The aim is to find, among 10 crystals of four elements, one with a longitudinal speed of sound of 8.1 km/s, to within 0.2 km/s. Candidates are calculated one after another with MACE-MPA-0, using MACE. The table below gives the known mean atomic mass of each candidate.

| candidate | mean atomic mass (u) |
|---|---|
| Ga4InSbP4 (R3m) | 64 |
| Sr2ZrHfO6 (P4/m) | 54 |
| Gd4BiSbO4 (P4/mmm) | 102 |
| Al4Sb2AsP (Cm) | 57 |
| YSc8InN10 (P-1) | 35 |
| Ni2PtRu3Si3 (Amm2) | 78 |
| TaNbSb2O10 (P1) | 48 |
| ZnCu2GeTe4 (Ama2) | 97 |
| V3MnAl2B4 (Cm) | 30 |
| Mn2Fe3Ni4Pt (P4mm) | 71 |

To choose among the candidates, we use what earlier results show for crystals of four elements: a higher mean atomic mass mostly comes with a lower longitudinal speed of sound.

For TaNbSb2O10, the first candidate, the result is 5.8 km/s.

The value falls short, so the next choice is V3MnAl2B4, with a lower mean atomic mass of 30 u. It comes out at 9.2 km/s.

A straight line through the last two results puts the target at a mean atomic mass of about 36 u. Of the crystals left, YSc8InN10 comes nearest, at 35 u, and gives 8.6 km/s.

After three runs, the search ends without a match. The results so far, together with the rule that guided the search, place the wanted mean atomic mass between 35 u and 48 u, but none of the untried candidates falls in that range. The closest result was that of YSc8InN10, at 8.6 km/s.